The goal is a crystal with a maximum gap near the Fermi level of 0.566 eV. A deviation of up to 0.020 eV is accepted. There are 14 point defects in crystals that contain antimony to choose from. We calculate them one by one with r2SCAN+D3(BJ) in the unnamed code. For each candidate, the change in volume per atom is known from earlier work. The table collects these results.

| candidate | crystal structure | defect | change in volume (%) |
|---|---|---|---|
| BiSb3Te6 | P1 | I-doped, cell of 30 atoms | 0.87 |
| Bi3Sb3Te5Se4 | P1 | As-doped, cell of 30 atoms | -1.51 |
| Bi2Sb2Te3Se3 | R3m | As-doped, cell of 40 atoms | -1.83 |
| GaSb | zinc blende | Zr-doped, cell of 32 atoms | 1.83 |
| Sb2Se3 | Pnma | I-doped, cell of 40 atoms | 2.11 |
| Mg2InSbN4 | Pmn2_1 | Bi-doped, cell of 32 atoms | 1.24 |
| Al2In2Sb3As | Pm | Te-doped, cell of 32 atoms | 2.42 |
| Ga2SbAs | Pmm2 | 16.7% Sn | 1.91 |
| BiSbTeSe2 | R3m | Br-doped, cell of 35 atoms | 0.75 |
| Bi3SbTe3Se3 | Cm | Sn-doped, cell of 30 atoms | -1.08 |
| Sb2TeSe2 | R3m | Bi-doped, cell of 35 atoms | 0.60 |
| Bi2Sb2Te5S | Cm | Pb-doped, cell of 30 atoms | 0.29 |
| InSbTe2S | R3m | P-doped, cell of 35 atoms | -1.72 |
| SbI3Cl8 | P-1 | Se-doped, cell of 36 atoms | 0.92 |

The choice follows a trend seen in earlier results for point defects in crystals that contain antimony. Those with a larger change in volume per atom mostly have a larger maximum gap near the Fermi level.

1. Ga2SbAs with 16.7% Sn is calculated first. It gives 0.380 eV.
2. Too low. The next candidate should have a larger change in volume per atom. Te-doped Al2In2Sb3As, at 2.42 %, gives 0.569 eV.

This meets the target of 0.566 eV, so the search ends here.